## A chosen density for HfSnO4 (Cmmm), reached by varying the biaxial strain in the (001) plane

We look for the biaxial strain in the (001) plane that brings the density of HfSnO4 (Cmmm) to 7.929 g/cm³ (tolerance 0.010 g/cm³), calculating with PET-OMat-S in UPET 0.3.1. The available settings are -1, -0.5, 0, +0.5 and +1 %, and no others.

The search begins at +1 %, with a result of 7.771 g/cm³.

So far the result is too low. We know that stretching a crystal usually lowers its density. That points to 0 %, which gives 7.880 g/cm³.

The last two runs, joined by a straight line, point to about -0.45 %. So the next run is at -0.5 %, the nearest setting available, and it gives 7.934 g/cm³.

Good enough. The search is finished.